Crystals that contain nitrogen screened for a given Young's modulus

Calculations with PET-OMAD-S in UPET were run one candidate at a time to find which of 10 crystals that contain nitrogen had a Young's modulus of 40.93 GPa, within 10.00 GPa.

The table below gives the formation energy for each candidate, taken from calculations made earlier.

| candidate | structure | formation energy (eV/atom) |
|---|---|---|
| ZrHf3N4 | P4/mmm | -1.95 |
| Ga4In3As5N2 | R3m | -0.06 |
| MgGa2GeN4 | I-4 | -0.63 |
| Cu2IN | C2 | 0.30 |
| ScGaInN3 | P-3m1 | -0.67 |
| ScTi3N4 | Pm-3m | -1.99 |
| HfTi2NbN4 | P-6m2 | -1.74 |
| Y3Al3In2N8 | Cm | -0.99 |
| ZrNb7N8 | C2/m | -1.31 |
| Sc3AlGaN5 | Cmcm | -1.47 |

Earlier results for crystals that contain nitrogen showed that those with a higher formation energy mostly had a lower Young's modulus, and this guided the choice of candidates. ZrNb7N8 was taken first, and its Young's modulus came out at 359.03 GPa. With the result too high, we chose Cu2IN, whose formation energy of 0.30 eV/atom was higher. Its calculation gave 34.74 GPa. That result matched 40.93 GPa within the tolerance, so the search stopped after two runs.